Search among 12 crystals that contain indium for an effective electron mass of 0.263 mₑ within 0.020 mₑ, calculating one candidate at a time with PBE in GPAW 26.7.0.

From earlier calculations, the candidates have the following minimum direct gaps.

| candidate | structure | minimum direct gap (eV) |
|---|---|---|
| Cs2NaInF6 | Fm-3m | 5.4 |
| AlInO3 | R32 | 2.6 |
| Al2GaInS6 | R3 | 1.5 |
| Al2InN3 | P3m1 | 1.1 |
| InCuGeS4 | I-4 | 1.1 |
| In2HgSe4 | I-4 | 0.6 |
| AlGa2InS6 | Cm | 1.0 |
| InAlN2 | R3m | 0.8 |
| Cs2KInF6 | Fm-3m | 5.5 |
| ScInN2 | Pmmn | 1.9 |
| InB3N4 | P-43m | 3.4 |
| AlGaIn2O6 | Cm | 1.4 |

The choice is guided by earlier results for crystals that contain indium: where the minimum direct gap is larger, the effective electron mass is mostly larger. Cs2KInF6 first: 0.567 mₑ. To bring the result down, InB3N4 was tried, having a smaller minimum direct gap of 3.4 eV. It gives 0.893 mₑ. The result for InB3N4 goes the wrong way. Minimum direct gap does not decide everything. Search goes on. To bring the result down, In2HgSe4 was tried, having a smaller minimum direct gap of 0.6 eV. It gives 0.091 mₑ. The result is too low, so ScInN2 follows, its minimum direct gap larger at 1.9 eV. Result 0.264 mₑ. That meets the target. The search ends with this crystal after four runs.